In this exercise we ask at which pressure the maximum zone-centre phonon frequency without LO shift of Ti2MnOs (Heusler) reaches 305 cm⁻¹, within 1 cm⁻¹. We answer the question with PBE calculations in the unnamed plane-wave code. Keep in mind that runs are available only at 0, 1.5, 3, 4.5 and 6 GPa, so the answer has to be one of these values.

The first calculation, at 1.5 GPa, yields 296 cm⁻¹. Because the result is too low and a single run says nothing about the direction, we add a run at 3 GPa. The result is 300 cm⁻¹. A linear estimate from the last two runs puts the target at roughly 4.9 GPa. The nearest setting available is 4.5 GPa, which gives 303 cm⁻¹. If we draw a straight line through the two most recent results, it meets the target near 5.5 GPa. We therefore run at 6 GPa, the closest setting we can use, and get 306 cm⁻¹. The result is within the accepted tolerance, so we can stop.

The runs discussed so far are summarised below, in the sequence in which they were performed.

```
pressure (GPa)  max. phonon at Γ, no LO shift (cm⁻¹)
1.5                                              296
3                                                300
4.5                                              303
6                                                306
```